## Picking a crystal by its volume per atom: a look at crystals that contain scandium

Out of 10 crystals that contain scandium, which one comes to a volume per atom of 10.8 Å³, within 0.6 Å³? We check the candidates one after another with PBE in VASP. Here is the known mean atomic mass for each candidate:

| candidate | mean atomic mass (u) |
|---|---|
| YSc2AlN4 (R3m) | 32.73 |
| YScGaN3 (Pm) | 40.93 |
| Sr4ScNbS8 (C2/m) | 53.20 |
| Sc4Al2InN7 (I4mm) | 31.90 |
| KScTaBiO6 (P4mm) | 57.00 |
| ScCo4Si2 (P4_2/mnm) | 48.12 |
| Y2Sc2AlN5 (I4/mmm) | 36.47 |
| Sc2AlInN4 (Imma) | 35.97 |
| Sc2AlGaSb4 (P4/mmm) | 84.21 |
| Sc2GaSbTe5Se (Pm) | 99.84 |

The choice is guided by a pattern seen earlier in crystals that contain scandium. Those whose mean atomic mass is higher mostly have a larger volume per atom.

1. The search begins with Y2Sc2AlN5, giving 12.5 Å³.
2. That is too high, so the next pick has a lower mean atomic mass: YSc2AlN4, at 32.73 u. It gives 11.6 Å³.
3. The value lies above the target. A crystal with a lower mean atomic mass should help, so Sc4Al2InN7 (31.90 u) is next, giving 11.0 Å³.

So this is the crystal we set out to find, and it took three runs to get there.